### Finding the share of Se replaced by S that gives Ga3TeSe2 (single layer) the wanted lattice parameter b

The question addressed here is at which share of Se replaced by S the lattice parameter b of Ga3TeSe2 (single layer) reaches 10.0411 Å, within 0.0200 Å, and calculations with MACE at the MACE-MPA-0 level are used to answer it. In practice this question can only be addressed at 0, 25, 50, 75 and 100 %, since these are the only settings at which runs are possible.

The opening run is made at 75 % and returns 10.1271 Å. The result exceeds the target, but one run alone does not reveal which way to move, so a further calculation at 100 % follows and gives 10.0544 Å. This value is within the tolerance of the target, so no further runs were needed, and the search was complete after two runs.